Using GPAW with PBEsol, we searched for the biaxial strain in the (0001) plane that brought the density of Ti (hcp) to 4.68 g/cm³, within a tolerance of 0.01 g/cm³. Only the settings 0, +0.8, +1.6 and +2.4 % were available for the calculations.

The first run, at +0.8 %, gave 4.72 g/cm³.

Because stretching a crystal usually lowers its density and the last result was too high, the search proceeded to +1.6 %. This run gave 4.68 g/cm³.

This met the target of 4.68 g/cm³ within the tolerance, completing the search after two runs.